# Finding a crystal with a given minimum direct gap among crystals that contain gallium

The task is to find, among 11 crystals that contain gallium, one whose minimum direct gap equals 1.25 eV within 0.07 eV. Calculations with AM05 in Quantum ESPRESSO 7.5 are done one candidate at a time. The geometries were not relaxed with the same method. They had been relaxed with r2SCAN in advance. The table gives the mean atomic mass of each candidate. These values are known in advance.

```json
[
  {"candidate": "Sc2GaIn2N5", "structure": "R3m", "mean atomic mass (u)": 46},
  {"candidate": "Ga2BN3", "structure": "R3", "mean atomic mass (u)": 32},
  {"candidate": "AlGa2N3", "structure": "R3", "mean atomic mass (u)": 35},
  {"candidate": "Y3Al3Ga2N8", "structure": "Pm", "mean atomic mass (u)": 37},
  {"candidate": "Al3GaInP5", "structure": "R3m", "mean atomic mass (u)": 42},
  {"candidate": "Sc2AlGa2N5", "structure": "R3m", "mean atomic mass (u)": 33},
  {"candidate": "Al3Ga2As3P2", "structure": "R3m", "mean atomic mass (u)": 51},
  {"candidate": "Na3GaF6", "structure": "Fm-3m", "mean atomic mass (u)": 25},
  {"candidate": "YSc2Ga2N5", "structure": "R3m", "mean atomic mass (u)": 39},
  {"candidate": "Al3Ga2In3N8", "structure": "Pm", "mean atomic mass (u)": 42},
  {"candidate": "La2ScGaO6", "structure": "Fm-3m", "mean atomic mass (u)": 49}
]
```

The choice is guided by a trend. For crystals that contain gallium, those with a higher mean atomic mass mostly show a smaller minimum direct gap.

We begin with Y3Al3Ga2N8. The result is 1.88 eV. The value is too high. A higher mean atomic mass is called for, so Al3GaInP5 comes next (42 u). The result is 1.28 eV. With this result the target is met. The search ends here.